Identification of a crystal of prescribed minimum direct gap among crystals of two elements

The question is which of 12 crystals of two elements has a minimum direct gap of 2.38 eV, within 0.20 eV. Candidates were calculated one after another with PBE+D3 using SIESTA. For each candidate, the formation energy is known from previous calculations and is shown in the table below.

| candidate | formation energy (eV/atom) |
|---|---|
| BiI3 (R-3) | −1.00 |
| ZnO (wurtzite) | −1.49 |
| GaS (P6_3mc) | −0.76 |
| SiO2 (P6_222) | −2.75 |
| BeTe (wurtzite) | −0.20 |
| BaO2 (I4/mmm) | −2.07 |
| CsF (rock salt) | −2.98 |
| SbI3 (R-3) | −0.90 |
| InS (R3m) | −0.64 |
| P2O5 (Fdd2) | −1.81 |
| SiO2 (I4_1/amd) | −2.66 |
| CdI2 (CdI2 type) | −0.95 |

In the search, use was made of the tendency, seen in earlier results for crystals of two elements, of a higher formation energy to go mostly with a smaller minimum direct gap.

For SiO2 (I4_1/amd), the first candidate, the calculation gave 6.43 eV. The target having been exceeded, GaS was chosen for its higher formation energy of −0.76 eV/atom. Its calculation gave 1.58 eV. A straight line through the last two results places the target at a formation energy of about −1.07 eV/atom. Of the remaining candidates, BiI3 comes nearest (−1.00 eV/atom), and it gave 2.34 eV. Since the result corresponds to the target of 2.38 eV, this crystal was taken as the one sought.